Among 13 crystals that contain cadmium, I looked for one with a bulk modulus of 32.9 GPa within 4.0 GPa, calculating the bulk modulus with MACE-MPA-0 in MACE for one candidate at a time.

From earlier calculations, I compiled the formation energy of all candidates, as listed below.

| candidate | structure | formation energy (eV/atom) |
|---|---|---|
| Zn2CdTe2Se | Cm | -0.5391 |
| CaZnCdS3 | P3m1 | -1.0532 |
| Zn3CdO4 | P-4m2 | -1.4460 |
| Zn2CdTe2S | Cm | -0.5438 |
| MgZn2Cd2S5 | R3m | -0.8424 |
| CdPb2Te3 | P-3m1 | -0.3906 |
| Na4ZnCdFe2As4 | I-42m | -0.2261 |
| Cd4Te2SeS | P3m1 | -0.5346 |
| Zn3CdSn2O8 | Imm2 | -1.6131 |
| MgCdSe2 | I-42d | -0.9444 |
| CaBe6CdS8 | P-42m | -0.9399 |
| MgSc2Al2CdO8 | Pm | -2.9825 |
| Mg2Zn3CdS6 | P31m | -0.9730 |

I chose candidates using a trend seen in earlier results for crystals that contain cadmium: those with a higher formation energy mostly have a lower bulk modulus.

The search opened with MgSc2Al2CdO8, which yielded 157.0 GPa. The value exceeds the target. I therefore chose a candidate with a higher formation energy, namely MgZn2Cd2S5 (-0.8424 eV/atom), and obtained 56.7 GPa. Drawing a straight line through the two most recent points, I expect the target at a formation energy of roughly -0.3346 eV/atom. I therefore calculated CdPb2Te3, whose formation energy of -0.3906 eV/atom is the closest left, and obtained 41.1 GPa. The result lies above the target, which calls for a higher formation energy. I took Na4ZnCdFe2As4, at -0.2261 eV/atom, and its calculation gave 32.5 GPa. This crystal is therefore the one I was looking for.